At which pressure does ScTa2AlO8 (P2) reach a mean nearest-neighbour distance of 1.9017 Å, within 0.0010 Å? We answer that by running LDA calculations in SIESTA 5.4.2. Keep in mind that the choices are 0, 4, 8 and 12 GPa. We can't do a run at any other setting.

The first run, at 0 GPa, gives 1.9113 Å. The value so far is too high, and we know that pressure usually brings the atoms closer together. That points us to 8 GPa, which gives 1.8934 Å. If you draw a straight line through the last two points, it reaches the target near 4.3 GPa. So we go to 4 GPa, the closest available, and get 1.9021 Å. That's within the tolerance of the target, so we can stop here.